**Adjustment of biaxial strain in the (10-10) plane toward a set band gap for AlGa2N3 (P6_3mc)**

The aim was to find the biaxial strain in the (10-10) plane at which the band gap of AlGa2N3 (P6_3mc) reached 4.01 eV, within 0.01 eV. Calculations with HSE06@PBE in GPAW were used. The geometries came from an earlier relaxation with PBEsol. Runs were possible only at -3, -2, -1 and 0 %.

Run 1 was made at 0 % and gave 3.84 eV. The search opened at an extreme setting. The value there was under the target, so the next run moved inward to -2 %, which yielded 4.01 eV. This was close enough to 4.01 eV to end the search. In total it took two runs.